Which pressure gives YAl2InN4 (Pmmm) a minimum direct gap of 2.86 eV, within 0.02 eV? We find out by calculation with GLLB-SC in GPAW 26.7.0. The geometries come from an earlier relaxation with PBEsol. Only the settings 0, 2.5, 5 and 7.5 GPa are open to us.

First run: at 0 GPa, the result is 2.76 eV. The first run used an extreme setting. Its value is too low. Only settings on one side remain. The next run uses 2.5 GPa. It gives 2.87 eV. This meets the target within the tolerance. The search took two runs.